Question: at which strain along [11-20] under uniaxial stress does the density of W4TeS7 (P3m1) reach 8.461 g/cm³, within 0.020 g/cm³? Calculations with PBE+D3(BJ) in VASP 6.6.1 are used to find out. Calculations are limited to -3, -1.5, 0, +1.5 and +3 %.

The first setting tried is 0 %, which gives 8.288 g/cm³. Current value too low. As stretching a crystal usually lowers its density, -3 % is the setting to try now. It gives 8.465 g/cm³. Target reached, and the search ends after two runs.